# A target ionisation energy among sheets that contain chlorine

The aim is to find, among 16 sheets that contain chlorine, one with an ionisation energy of 8.67 eV, within 0.10 eV. Candidates are calculated one by one with r2SCAN in VASP. All geometries come from an earlier relaxation with PBEsol. From earlier calculations, the band gap is known for every candidate:

```
candidate   band gap (eV)
MnCdCl4             3.126
BiSbCl6             3.185
FeClO               0.407
Zr3Cl4F2            1.350
HgGeCl6             2.935
CdGeCl6             3.147
VCrCl6              0.000
CuCl2               0.803
CaMg2Cl6            6.252
TiCrCl6             0.351
AlClO               6.843
Bi2PICl2            1.497
CdGeBr4Cl2          2.218
Sb2PICl2            1.197
NiCl2O8             3.054
CdGeBr2Cl4          2.636
```

Earlier results for sheets that contain chlorine show that those with a larger band gap mostly have a higher ionisation energy. This guides the choice of candidate. For CuCl2, the first candidate, the ionisation energy comes out as 7.00 eV. Since the value is too low, CdGeCl6 is tried next for its larger band gap of 3.147 eV. It gives 8.05 eV. That is too low, so the next candidate has a larger band gap: BiSbCl6, at 3.185 eV. It gives 7.33 eV. BiSbCl6 goes against the rule of thumb: its result lies further from the target. The band gap alone does not decide. The search goes on. Since the value is too low, CaMg2Cl6 is tried next for its larger band gap of 6.252 eV. It gives 8.61 eV. That matches 8.67 eV within the tolerance. The search stops after four runs.